# Screening crystals that contain lutetium for a target effective hole mass

This workflow searches 16 crystals that contain lutetium for one whose effective hole mass equals 0.57 mₑ to within 0.09 mₑ, calculating candidates one after another with PBEsol in VASP 6.6.1.

The following table gives the band gap of the candidates, taken from calculations made earlier.

| candidate | band gap (eV) |
|---|---|
| Lu2TaNbO8 (Immm) | 2.4 |
| LuAlP2 (P3m1) | 1.5 |
| LuScB2S6 (R-3) | 1.6 |
| LuScInN3 (I4mm) | 0.4 |
| Lu2TaNbO8 (C2) | 3.6 |
| LuPO4 (P6_222) | 5.3 |
| KLuZnH6 (P3m1) | 0.9 |
| LuAsO4 (I4_1/amd) | 3.7 |
| LuYTaNbO8 (P2) | 3.5 |
| LuAgS2 (I4_1/amd) | 0.6 |
| Lu3InN4 (I4/mmm) | 0.6 |
| LuYH6O6 (P-6) | 3.7 |
| Lu2Si2O7 (Fd-3m) | 5.0 |
| K2LaLuTe4 (C2/m) | 1.3 |
| Lu2Y3AlO9 (P31m) | 4.3 |
| LuZnAgP2 (P3m1) | 0.4 |

In earlier results for crystals that contain lutetium, crystals whose band gap is larger mostly have an effective hole mass that is larger, which serves as a guide for the selection. The first candidate is LuYTaNbO8, whose effective hole mass comes out as 1.73 mₑ. With the last result too high, LuScB2S6 is chosen next for its smaller band gap of 1.6 eV. Its calculation gives 0.56 mₑ. This crystal is therefore the one the search was looking for, and the search ends after two runs.